At what thickness of a film with (11-20) faces does the density of states near the Fermi level of NbN (WC type) come to 0.92 states/eV per atom, within 0.03 states/eV per atom? Calculations with PBEsol in VASP will settle this. It is worth stating the constraint explicitly: the only settings available for runs are 4.4, 7.3, 10.3 and 13.2 Å.

The first calculation is done at 10.3 Å. It gives 0.45 states/eV per atom.

The value is below the target. With a single point the direction is not yet known, so a second run follows at 13.2 Å. It gives 0.39 states/eV per atom.

We moved further from the target with that step. At 7.3 Å, on the opposite side, the result is 0.55 states/eV per atom.

Since the change went the right way but not far enough, the next run is at 4.4 Å. It gives 0.90 states/eV per atom.

That lies within the tolerance of the target, so the search ends here.